### Looking for the biaxial strain in the (0001) plane that gives LaNi5 (P6/mmm) the wanted density

This search looks for the biaxial strain in the (0001) plane that brings the density of LaNi5 (P6/mmm) to 9.11 g/cm³ (tolerance 0.01 g/cm³). Calculations use LDA in CP2K. The available settings are limited to -1, -0.5, 0, +0.5 and +1 %, and the answer must be sought among these.

We started at 0 % and got 9.00 g/cm³.

With the value too low and knowing that stretching a crystal usually lowers its density, we step over to -1 %. That run gives 9.11 g/cm³. That matches 9.11 g/cm³ within the tolerance. Search finished.